### Candidate crystals of space group P3m1 for a prescribed minimum direct gap

Out of 13 crystals of space group P3m1, one is sought whose minimum direct gap equals 0.707 eV within 0.040 eV. The minimum direct gap is computed candidate by candidate with LDA in CP2K. Earlier calculations give the volume per atom of each candidate. The values are listed below.

```
candidate   volume per atom (Å³)
Al5GaP6                     20.0
MgZnHgS3                    21.9
ZnCd2Te3                    31.4
ZrSeS                       22.4
Al2GaSb2P                   25.2
Zn3Cd3SeS5                  22.0
Al2GaAsP2                   20.7
Zn2CdTe3                    29.3
Cd5HgS6                     24.5
Zn2CdSe3                    23.6
Ca2SbCl                     31.8
Zn2CdS3                     20.5
Ti2Si3C5                    11.0
```

Earlier results for crystals of space group P3m1 show that the volume per atom and the minimum direct gap mostly move in opposite directions. This trend guides the choice of candidates.

1. The first candidate is Al2GaAsP2. Its minimum direct gap comes out as 1.549 eV.
2. The result is above the target. Moving to a larger volume per atom leads to Zn2CdTe3, whose volume per atom is 29.3 Å³. The calculation gives 0.905 eV.
3. The target lies below this value. The next crystal should have a larger volume per atom, and ZnCd2Te3, at 31.4 Å³, is chosen. Its result is 0.706 eV.

This crystal meets the target of 0.707 eV within the tolerance. Three runs were needed in total.